For Sr2ZrPbO6 (P4/mmm), the pressure is sought at which the density equals 6.595 g/cm³ within a tolerance of 0.010 g/cm³. The calculations use PBEsol in VASP. At settings other than 0, 1.5, 3 and 4.5 GPa, no runs could be done.

The calculation at 0 GPa serves as a starting point and gives 6.490 g/cm³. It is known that pressure raises the density. With the current value too low, the search therefore moves to 1.5 GPa, where the result is 6.555 g/cm³. A straight line fitted through the two latest points meets the target near 2.4 GPa. The closest setting available, 3 GPa, yields 6.619 g/cm³. Of the two neighbouring settings 1.5 GPa and 3 GPa, whose results bracket the target of 6.595 g/cm³, neither lies within the tolerance. The best available value is 6.619 g/cm³, obtained at 3 GPa. A linear interpolation places the target at about 2.4 GPa.